## Selection of a crystal with a given minimum direct gap from a set of crystals of space group P3m1

Among 14 crystals of space group P3m1, the one with a minimum direct gap of 1.53 eV, within 0.10 eV, is sought. The minimum direct gap is calculated for one candidate at a time with r2SCAN in VASP 6.6.1.

For each candidate, the mean nearest-neighbour distance has been obtained in earlier calculations. These values are collected in the table below.

| candidate | mean nearest-neighbour distance (Å) |
|---|---|
| Mg5HgSe2S4 | 2.4757 |
| TiCdN2 | 2.0945 |
| Mg5Hg3SeS7 | 2.4804 |
| Cd3HgS4 | 2.5513 |
| Ga2BSbAs2 | 2.2999 |
| Zr2Si3C5 | 1.9597 |
| Si5GeC6 | 1.8916 |
| MgBeSe2 | 2.3216 |
| Mg4SiSnO8 | 1.8566 |
| Mg3Zn3Te5S | 2.6193 |
| ZnSn3S4 | 2.5208 |
| HgPbSe2 | 2.7462 |
| CsMgBiH6 | 1.9421 |
| Y3GaN4 | 2.1517 |

For crystals of space group P3m1, a larger mean nearest-neighbour distance has been found in earlier results to go mostly with a smaller minimum direct gap, and the selection was guided accordingly.

Starting with Mg4SiSnO8, a value of 3.69 eV is obtained. As the value exceeds the target, a candidate with a larger mean nearest-neighbour distance is chosen, namely Mg5HgSe2S4 (2.4757 Å), which yields 1.65 eV. Assuming a linear relation between the last two points, the target corresponds to a mean nearest-neighbour distance of roughly 2.5121 Å. Among the candidates left, ZnSn3S4 is closest at 2.5208 Å, and it yields 1.59 eV. This is within the tolerance of the target, 1.53 eV, and this crystal is therefore identified as the one sought. The search ended after three runs.